### Biaxial strain in the (100) plane as a control on the volume per atom of CoNi3Si8 (C2/m)

I sought the biaxial strain in the (100) plane at which the volume per atom of CoNi3Si8 (C2/m) comes to 13.00 Å³ with a tolerance of 0.01 Å³, running CHGNet 0.3.0 calculations in the chgnet package at several settings. Calculations are available only at the following settings: -2, -1, 0, +1 and +2 %.

A first calculation at -2 % yields 12.90 Å³. The search has so far produced a value that is too low. As stretching a crystal usually gives it more volume, the setting to try next is 0 %. Its result is 13.10 Å³.

A linear estimate from the last two results places the target near -1.0 %. I therefore ran at -1 %, the closest setting available, which gives 13.00 Å³. That is close enough to 13.00 Å³, and the search is complete.